# Searching crystals of space group P-6 that contain phosphorus for a wanted formation energy

We search 10 crystals of space group P-6 that contain phosphorus for one whose formation energy equals -0.780 eV/atom within 0.020 eV/atom. Each candidate in turn gets a calculation with PBEsol in GPAW.

Earlier calculations give the volume per atom of each candidate, as the following table lists.

```
candidate    volume per atom (Å³)
TaNbP2                     17.655
Hf3Ru3BiAsP                16.715
Hf3Ru3As2P                 15.495
Hf3Ru3BiP2                 16.267
TaReMoP3                   14.458
TaVMoP3                    14.243
Ca3Ag3SbAsP                21.237
Ta2VP3                     16.650
TaNbMoP3                   15.071
TaWMoP3                    14.653
```

Earlier results for crystals of space group P-6 that contain phosphorus guide the search. In these crystals, the formation energy is mostly higher when the volume per atom is larger.

The search starts with TaVMoP3, whose formation energy comes out as -0.888 eV/atom. Too low, so we pick a crystal with a larger volume per atom, namely Hf3Ru3As2P at 15.495 Å³. It yields -0.928 eV/atom. With Hf3Ru3As2P, the result departs from the target despite the rule of thumb, so the volume per atom alone does not settle it. Since the value is too low, we choose Hf3Ru3BiAsP, with a larger volume per atom of 16.715 Å³. The calculation gives -0.673 eV/atom. Joining the last two results by a straight line, we expect the target at a volume per atom of about 16.203 Å³. Hf3Ru3BiP2, at 16.267 Å³, lies nearest and gives -0.766 eV/atom. That matches the target of -0.780 eV/atom, and the search stops after four runs.